Selecting from crystals of space group C2/m by formation energy

We searched 10 crystals of space group C2/m for one with a formation energy of -0.542 eV/atom, within 0.100 eV/atom. Each candidate was calculated in turn with WC in SIESTA 5.4.2. The table lists the mean atomic mass of each candidate, which was already known.

```json
[
  {"candidate": "SnPb5Te6", "mean atomic mass (u)": 160},
  {"candidate": "HfCoNiSi2", "mean atomic mass (u)": 70},
  {"candidate": "Lu2ScAlO6", "mean atomic mass (u)": 52},
  {"candidate": "ZrPtSn2Se8", "mean atomic mass (u)": 96},
  {"candidate": "CoNiAu2Sn4", "mean atomic mass (u)": 123},
  {"candidate": "La2ScAlO6", "mean atomic mass (u)": 45},
  {"candidate": "NbSb2", "mean atomic mass (u)": 112},
  {"candidate": "Mg2SiGeO6", "mean atomic mass (u)": 25},
  {"candidate": "Ta3Nb2C5", "mean atomic mass (u)": 79},
  {"candidate": "AlGaO3", "mean atomic mass (u)": 29}
]
```

The choice of candidates followed a trend from earlier results for crystals of space group C2/m. In these, the mean atomic mass and the formation energy mostly rise together. The first calculation, for SnPb5Te6, gives -0.371 eV/atom. The value is too high. The next candidate, CoNiAu2Sn4, has a lower mean atomic mass of 123 u and gives -0.129 eV/atom. The result for CoNiAu2Sn4 moved away from the target, against the rule of thumb. The mean atomic mass is not all that counts. To lower the result, we chose NbSb2, whose mean atomic mass is lower (112 u). This gives -0.274 eV/atom. A straight line through the last two results puts the target at a mean atomic mass of about 92 u. Of the remaining candidates, ZrPtSn2Se8 comes nearest (96 u). It gives -0.578 eV/atom. Its value matches -0.542 eV/atom within the tolerance, so this crystal is the one we looked for.